### Which of the crystals that contain tungsten has the wanted transverse speed of sound

The task is to find which of 9 crystals that contain tungsten has a transverse speed of sound of 3.17 km/s, to within 0.04 km/s. We work through the candidates one by one. The calculations use SevenNet-l3i5 in SevenNet.

We already know the mean atomic mass for all candidates. The table shows these values.

```
candidate,structure,mean atomic mass (u)
NbW3,Fm-3m,161.1
WMoN2,P-3m1,77.0
HfTiW2Si4,Pmm2,88.3
TaWMoAsP2,Cm,99.6
TaW3Si5,Cm,97.0
WSi3O8,Immm,33.0
WMoN2,Pmc2_1,77.0
W3Ge2SnO15,Cm,50.3
HfWO5,Cc,63.2
```

For crystals that contain tungsten, earlier results show that the mean atomic mass and the transverse speed of sound mostly move in opposite ways. So a higher mean atomic mass points to a lower transverse speed of sound. I chose candidates with this in mind.

The first candidate is TaWMoAsP2. Its transverse speed of sound comes out as 2.63 km/s. The result is below the target. The next candidate should have a lower mean atomic mass. We choose WMoN2 (P-3m1), at 77.0 u. It gives 3.15 km/s. That matches the target of 3.17 km/s within the tolerance. The search ends with this crystal.